Tuning the density of GeBiSbSe4 (I-4m2) through the pressure

In this section I look for the pressure that brings the density of GeBiSbSe4 (I-4m2) to 7.08 g/cm³, within 0.03 g/cm³, with calculations done in VASP 6.6.1 at the PBEsol level. Only the settings 0, 1.5, 3, 4.5 and 6 GPa were available for the runs.

The search begins at 0 GPa, where the result is 6.49 g/cm³. Physics gives a clear hint here: pressure raises the density. With the value too low, the next setting to try was 3 GPa, and it produced 6.81 g/cm³.

The last two runs give a straight line that meets the target at roughly 5.5 GPa, and the run at the closest available setting, 6 GPa, gives 7.09 g/cm³. As this falls within the allowed deviation from 7.08 g/cm³, the search stopped here, having taken three runs in total.

The table below lists all of the runs described above, in the order in which they were carried out.

| pressure (GPa) | density (g/cm³) |
|---|---|
| 0 | 6.49 |
| 3 | 6.81 |
| 6 | 7.09 |